The aim was to find the share of Hf replaced by Zr at which the lattice parameter a of HfSe2 (CdI2 type) reached 3.738 Å within 0.001 Å. This was determined from PBE+D3(BJ) calculations in VASP. The grid of settings comprised 0, 33.3, 66.7 and 100 % only.

The search began at 0 %, where the value was 3.713 Å.

Since the result from the extreme setting used first was too low, all remaining candidates lay on one side of it. The run with 66.7 % followed and yielded 3.730 Å.

The straight line through the previous two runs crossed the target at about 98 %. At 100 %, the setting nearest to this, the value was 3.737 Å.

This agreed with the target of 3.738 Å within the tolerance, and no more runs were needed after three runs.

The following table summarizes every run carried out for this section, in chronological order.

```
share replaced (%)  a (Å)
0                   3.713
66.7                3.730
100                 3.737
```